Using r2SCAN+D3(BJ) in GPAW 26.7.0, we search for the pressure at which the lattice parameter c of W4TeSe4S3 (P3m1) equals 25.5204 Å, give or take 0.0300 Å. Calculations are available only at 0, 0.5, 1, 1.5 and 2 GPa, so the answer has to be one of these settings.

The first run, at 0 GPa, gives 25.9039 Å.

At present the result is too high. We know that pressure usually shortens the lattice parameters, and this points towards 0.5 GPa. That setting gives 25.7026 Å.

A linear estimate based on the last two results gives about 0.95 GPa. The closest setting available is 1 GPa, and there the result is 25.5332 Å.

This is within the tolerance, so the search ends here.